## Searching among crystals of four elements for a chosen formation energy

We seek a crystal with a formation energy of -3.075 eV/atom, within 0.100 eV/atom, among 14 crystals of four elements. Each candidate is calculated in turn with MACE-MPA-0, using MACE. The mean nearest-neighbour distance of every candidate is known from earlier calculations. The following table collects these values.

```
candidate           mean nearest-neighbour distance (Å)
HfTaPb2O6 (Fm-3m)                                 2.213
RbLi6BiO6 (R-3m)                                  2.091
Fe4CoNi4Pt (Pm)                                   2.518
Hf2Co3Pt3B2 (P4mm)                                2.181
Mg4TeSe2S (I-42m)                                 2.559
KYNb2O6 (I-42m)                                   2.149
ZrHf2NbO8 (P2)                                    2.070
TiWMoSi6 (Fmm2)                                   2.600
AlIn2P2N (Pm)                                     2.239
Cd3Ni2Ag2Sn3 (Pm)                                 2.706
Hf2SiGeO8 (I-4)                                   1.801
Ta2WSi4Ge2 (C2)                                   2.579
TlGe2SbN4 (I-4)                                   2.038
Na2Sb2SeO3 (Imm2)                                 2.279
```

Earlier results for crystals of four elements show that a larger mean nearest-neighbour distance mostly goes with a higher formation energy. This trend guides the choice of candidates.

The calculation begins with Fe4CoNi4Pt and yields -0.048 eV/atom. Since the result is too high, a candidate with a smaller mean nearest-neighbour distance is chosen. Hf2SiGeO8 has a mean nearest-neighbour distance of 1.801 Å and gives -3.026 eV/atom. This crystal meets the target of -3.075 eV/atom within the tolerance. Two runs were needed in total.